### How a crystal with a target work function is picked out from films that contain platinum

The question is which of 11 films that contain platinum has a work function of 3.890 eV, within 0.040 eV. It is answered by calculating the work function of the candidates one by one, with PBE in CP2K 2026.2.

The table below gives the mean nearest-neighbour distance for each candidate, as obtained in earlier calculations.

```json
[
  {"candidate": "PtGe(001)", "crystal structure": "Pnma", "film": "12.2 Å", "mean nearest-neighbour distance (Å)": 2.517},
  {"candidate": "NiPtRu2(110)", "crystal structure": "P4mm", "film": "3.8 Å", "mean nearest-neighbour distance (Å)": 2.482},
  {"candidate": "CoNi2PtSi4(100)", "crystal structure": "P2_1/m", "film": "7.7 Å", "mean nearest-neighbour distance (Å)": 2.302},
  {"candidate": "LiZr4CuPt2(110)", "crystal structure": "–", "film": "9 Å, Li at the surface", "mean nearest-neighbour distance (Å)": 2.856},
  {"candidate": "Ni4PtSi5(001)", "crystal structure": "–", "film": "11 Å, Pt at the surface", "mean nearest-neighbour distance (Å)": 2.370},
  {"candidate": "Pt4Si3Ge3Sn2(010)", "crystal structure": "–", "film": "8 Å, Pt at the surface", "mean nearest-neighbour distance (Å)": 2.466},
  {"candidate": "NiPtSi(110)", "crystal structure": "I-4m2", "film": "7.8 Å", "mean nearest-neighbour distance (Å)": 2.373},
  {"candidate": "AlNi2Pt(110)", "crystal structure": "–", "film": "8 Å, Pt at the surface", "mean nearest-neighbour distance (Å)": 2.499},
  {"candidate": "PtIrSi2(010)", "crystal structure": "P2_1/m", "film": "3.6 Å", "mean nearest-neighbour distance (Å)": 2.376},
  {"candidate": "Al4CuPt(101)", "crystal structure": "P4/mmm", "film": "13.4 Å", "mean nearest-neighbour distance (Å)": 2.511},
  {"candidate": "NiPtGe2(100)", "crystal structure": "Pmn2_1", "film": "7.3 Å", "mean nearest-neighbour distance (Å)": 2.427}
]
```

Among films that contain platinum, a larger mean nearest-neighbour distance has mostly been found together with a smaller work function in earlier results. The search is guided by this rule. The search is started with Ni4PtSi5(001). Its work function comes out as 4.908 eV. A larger mean nearest-neighbour distance should bring the value down, so LiZr4CuPt2(110) is chosen, with 2.856 Å. Its result is 3.862 eV. The target, 3.890 eV, is met within the tolerance, so the search ends with this crystal after two runs.